Selection of a crystal with a given maximum zone-centre phonon frequency without LO shift from a set of crystals of space group P-3m1

A maximum zone-centre phonon frequency without LO shift of 384.2 cm⁻¹, within 20.0 cm⁻¹, is sought among 11 crystals of space group P-3m1. For this purpose, the candidates are calculated individually with SevenNet at the SevenNet-0 level. The following table lists the mean nearest-neighbour distance of the candidates as determined in earlier calculations.

| candidate | mean nearest-neighbour distance (Å) |
|---|---|
| ScGaAu2Se4 | 2.495 |
| Co2NiRu3 | 2.484 |
| ScAlCu2O4 | 1.899 |
| YScGa2O6 | 2.006 |
| Sr3ZrHf2O9 | 2.246 |
| Ti4Cr2CN | 2.236 |
| Hf2TiCN2 | 2.230 |
| Ba3V2CdO9 | 2.102 |
| CrMoC2 | 2.122 |
| YAl2Si2 | 2.604 |
| ZnSn5O6 | 2.453 |

Earlier results for crystals of space group P-3m1 show that those with a larger mean nearest-neighbour distance mostly have a lower maximum zone-centre phonon frequency without LO shift. This was used to guide the choice of candidates.

The first candidate is Co2NiRu3, for which a maximum zone-centre phonon frequency without LO shift of 233.6 cm⁻¹ is obtained.

Since the value is too low, the search moves to a smaller mean nearest-neighbour distance. For Sr3ZrHf2O9, with 2.246 Å, 817.3 cm⁻¹ is obtained.

The straight line through the latest two results reaches the target near a mean nearest-neighbour distance of 2.423 Å. ZnSn5O6, whose mean nearest-neighbour distance of 2.453 Å is the closest of the remaining candidates, is calculated next and gives 390.2 cm⁻¹.

This is within the tolerance of the target, 384.2 cm⁻¹, and this crystal is therefore identified as the one sought. The search ended after three runs.